Here it is shown how the strain along [010] under uniaxial stress can be found at which the minimum optical phonon frequency of VPt (Pmma) equals 81.12 cm⁻¹ to within 0.40 cm⁻¹. Each run is a calculation with MEAM in LAMMPS. The choice of settings is limited, since a run can be set up only at -1.6, -0.8, 0, +0.8 and +1.6 %.

To begin with, a calculation is made at 0 %. It gives 88.41 cm⁻¹. Here the result lies too high. To find out which way to go, a second run is needed, and it is made at +0.8 %. A value of 85.57 cm⁻¹ is obtained. The next setting is found with a straight line through the last two runs, which meets the target at about +2.05 %. At +1.6 %, the nearest setting available, a value of 81.27 cm⁻¹ is obtained. The required accuracy has been reached, and the search is finished with three runs.